The biaxial strain in the (100) plane is varied until the density of BaZr2PbO6 (Pmm2) lies within 0.02 g/cm³ of 6.58 g/cm³. The density is obtained with PBE in VASP. Only the settings -1.5, 0, +1.5 and +3 % are available for calculation.

The first run, at 0 %, gives 6.85 g/cm³. The last result was too high. The relevant physical fact is that stretching a crystal usually lowers its density. Accordingly, +1.5 % was chosen next. This run gave 6.71 g/cm³. Drawing a straight line through the last two runs gives about +2.9 %. At +3 %, the nearest available setting, the result is 6.57 g/cm³. The deviation from 6.58 g/cm³ is within the tolerance. In total, the search took three runs.